We look for the strain along [001] under uniaxial stress at which BaCdAsF (P4/nmm) has a band gap of 0.905 eV. A deviation of up to 0.008 eV is accepted. Each run is an LDA calculation with GPAW 26.7.0. The crystal structures were relaxed beforehand with PBEsol. Runs are only possible at 0, +1, +2 and +3 %.

Starting point: +3 %. This gives 0.966 eV. The opening run used one end of the settings. Its value is above what we want. Only the settings on one side can help now. With +2 %, the result is 0.925 eV. The direction was right, but the step was too small. The next run is at 0 %, and it gives 0.839 eV. The results at 0 % and +2 % bracket the target. We try +1 %, which lies in between. The result is 0.883 eV. No setting reaches the target of 0.905 eV. The results for +1 % and +2 % lie on either side of it. Neither is within the tolerance. The closest is +2 %, with 0.925 eV. A straight line between the two results reaches the target at about +1.5 %.